Calculations with revTPSS in VASP are used to find, among 11 crystals of four elements, a crystal with a minimum direct gap of 2.641 eV, within 0.070 eV. The candidates are treated one at a time. The crystal structures used in these calculations had previously been relaxed with LDA.

Each candidate is listed below together with its mean atomic mass, which is already known.

```
candidate  structure  mean atomic mass (u)
Y6GaInN8        C2/m                  51.9
ZnCdSeS         P3m1                  72.2
BaCaPt3O8        R3m                  68.5
ZrTiSn2O6       P4mm                  47.3
Zn2SiGeN4       P2_1                  35.9
Sr2ZrTiO6      Fm-3m                  41.0
SiGeSn2N4     Pmc2_1                  49.3
Sr2ZrTiO6       P4mm                  41.0
Li2NbBiO6        R-3                  41.2
Y6ScGaN8        C2/m                  47.5
Ba2ZrTiO6      Fm-3m                  51.0
```

In selecting candidates, use is made of the observation, based on earlier results for crystals of four elements, that a higher mean atomic mass is mostly associated with a smaller minimum direct gap.

The calculation for SiGeSn2N4, taken first, gives 1.161 eV. The result is below the target, which points to a crystal with a lower mean atomic mass. For Zn2SiGeN4, with a mean atomic mass of 35.9 u, the value obtained is 2.732 eV. This value is too high, so a crystal with a higher mean atomic mass is considered next: Sr2ZrTiO6 (Fm-3m), whose mean atomic mass is 41.0 u. It gives 2.627 eV. The deviation from the target lies within the tolerance. This crystal is accordingly the one sought, found after three runs.